A search was undertaken among 13 crystals that contain bismuth for a maximum zone-centre phonon frequency without LO shift of 249 cm⁻¹, within 20 cm⁻¹. Candidates are treated individually, with MACE-MPA-0 in MACE 0.3.16. Earlier calculations give the following values of the bulk modulus for the candidates.

```
candidate,bulk modulus (GPa)
Sr2MgBiO6 (Fm-3m),99.0
ScFe2BiO6 (R3),131.7
Na2VBiO6 (R3),83.8
K2NbBiO6 (Fm-3m),122.1
Ba2SrBiP (P4/mmm),29.9
Y2TaBiO7 (Imma),152.2
Pd4Bi3Sb (P-6m2),85.3
LuBiO3 (P3m1),143.7
Bi4PBrO4 (C2/m),40.3
Ba2RuBiO6 (Fm-3m),124.0
AlIn2Bi3 (P3m1),33.5
AlGa2InBi3As (Cm),40.6
BaNaTiBiO6 (F-43m),126.7
```

For crystals that contain bismuth, a higher bulk modulus has mostly been accompanied by a higher maximum zone-centre phonon frequency without LO shift in earlier results. This relation is used to direct the search.

The search started from Bi4PBrO4, for which the calculated maximum zone-centre phonon frequency without LO shift is 488 cm⁻¹.

The last result is too high, so a crystal with a lower bulk modulus was taken next: Ba2SrBiP, with a bulk modulus of 29.9 GPa. It gave 179 cm⁻¹.

From a linear estimate through the last two points, a bulk modulus of about 32.3 GPa is expected to meet the target. AlIn2Bi3, with 33.5 GPa, lies closest, and it gave 230 cm⁻¹.

The result matches the target of 249 cm⁻¹, so this is the crystal that was looked for.